I searched 12 crystals that contain cadmium for a shear modulus of 20 GPa, allowing 1 GPa. The calculations were made with SevenNet-l3i5 in SevenNet, one candidate after another. The table below lists the mean nearest-neighbour distance of each candidate, as known from earlier calculations.

<table>
<tr><th>candidate</th><th>mean nearest-neighbour distance (Å)</th></tr>
<tr><td>ZnCdO2 (P-4m2)</td><td>2.0714</td></tr>
<tr><td>Mg3Zn4CdO8 (R-3m)</td><td>2.1558</td></tr>
<tr><td>Zn2CdHg3S6 (P3m1)</td><td>2.4761</td></tr>
<tr><td>Ba2SrCdFe2O6 (C2/m)</td><td>2.2240</td></tr>
<tr><td>TiCd2O4 (Pbam)</td><td>2.0812</td></tr>
<tr><td>CdHg4Te4Se (I-4)</td><td>2.8087</td></tr>
<tr><td>GdCdHgPt (F-43m)</td><td>3.0656</td></tr>
<tr><td>Mg5Zn3Cd2Te10 (Pm)</td><td>2.7576</td></tr>
<tr><td>Cd4TeSeS2 (Cm)</td><td>2.6280</td></tr>
<tr><td>Zn2Cd2Te2SeS (Amm2)</td><td>2.5565</td></tr>
<tr><td>CdSnAs2 (I-42d)</td><td>2.6707</td></tr>
<tr><td>MgSc6CdC2 (Fm-3m)</td><td>2.4782</td></tr>
</table>

The search was guided by a trend seen in earlier results for crystals that contain cadmium, namely that a larger mean nearest-neighbour distance mostly comes with a lower shear modulus.

1. I began with CdSnAs2, whose shear modulus came out as 16 GPa.
2. Since this falls short of the target, I turned to a crystal with a smaller mean nearest-neighbour distance, namely Zn2Cd2Te2SeS (2.5565 Å), and obtained 17 GPa.
3. From a linear estimate through the last two results, a mean nearest-neighbour distance of about 2.2139 Å would be needed. The nearest candidate left was Ba2SrCdFe2O6, at 2.2240 Å, giving 45 GPa.
4. A straight line through the last two results puts the target at a mean nearest-neighbour distance of about 2.5209 Å. Of the candidates left, MgSc6CdC2 comes nearest, at 2.4782 Å, and it gave 44 GPa.

I regret that the search ended without finding a crystal that meets the requirement. By the rule that guided it and by the results obtained, the mean nearest-neighbour distance of the wanted crystal should fall between 2.4782 Å and 2.5565 Å. No untried candidate lies in that interval. Of all the crystals computed, Zn2Cd2Te2SeS came closest, with 17 GPa.